Adjusting biaxial strain in the (010) plane to reach a target band gap in AlGa3O6 (Cm)

For AlGa3O6 (Cm), the biaxial strain in the (010) plane is varied until the band gap comes to 2.457 eV within 0.030 eV, with each run calculated by PBEsol in VASP. Runs are possible only at the following settings: -1, 0, +1 and +2 %.

At +2 %, the first result is 2.373 eV. Too low at the extreme setting means the remaining settings are all on one side. The next run uses +1 % and returns 2.507 eV. No available setting gives a result within the tolerance. The target 2.457 eV falls between the results for +1 % and +2 %, two neighbours, and +1 % comes closest at 2.507 eV. Interpolating in a straight line gives about +1.4 %.